A target density of states near the Fermi level among crystals that contain ruthenium

A density of states near the Fermi level of 0.80 states/eV per atom, within 0.04 states/eV per atom, is sought among 12 crystals that contain ruthenium. Candidates are calculated one after another with optB88-vdW in VASP.

For each candidate, the mean nearest-neighbour distance was calculated earlier. These values appear below.

| candidate | structure | mean nearest-neighbour distance (Å) |
|---|---|---|
| AlRu | CsCl type | 2.5995 |
| ZnRuAs2 | R3m | 2.3908 |
| NiRu2Si6 | Immm | 2.3602 |
| LuRu2Si2 | I4/mmm | 2.5273 |
| YRu2Si2 | I4/mmm | 2.5389 |
| PdRuGe2 | Pmc2_1 | 2.5026 |
| NiRuSi2 | P4mm | 2.3538 |
| TaCo2Ru | P4/mmm | 2.6329 |
| TiAlRu2 | Heusler | 2.6334 |
| NiPtRu2 | P2/m | 2.6671 |
| AlGaRu2 | Heusler | 2.6101 |
| RuMo | Pmma | 2.6970 |

For crystals that contain ruthenium, earlier results link a larger mean nearest-neighbour distance with a higher density of states near the Fermi level in most cases. The choice of the next candidate followed this rule.

1. First, TiAlRu2 is tried. It gives a density of states near the Fermi level of 0.89 states/eV per atom.
2. The result is above the target. So the next candidate has a smaller mean nearest-neighbour distance: AlRu, at 2.5995 Å. It gives 0.82 states/eV per atom.

At 0.82 states/eV per atom, AlRu meets the target of 0.80 states/eV per atom. This took two runs in all.